Adjusting the pressure to set the shortest interatomic distance of Pd (P6_3/mmc)

The search concerned Pd (P6_3/mmc): at which pressure would its shortest interatomic distance be 2.720 Å, within 0.002 Å? It was carried out with PBEsol in the unnamed code. Calculations could be performed at 0, 3, 5 and 10 GPa, and at these settings alone.

The search began at 0 GPa, where the value came out at 2.734 Å. Because pressure usually brings the atoms closer together, and the value up to this point was too high, 3 GPa was taken as the next setting. It yielded 2.721 Å. This lay within the tolerance of the target, and the search ended there after two runs.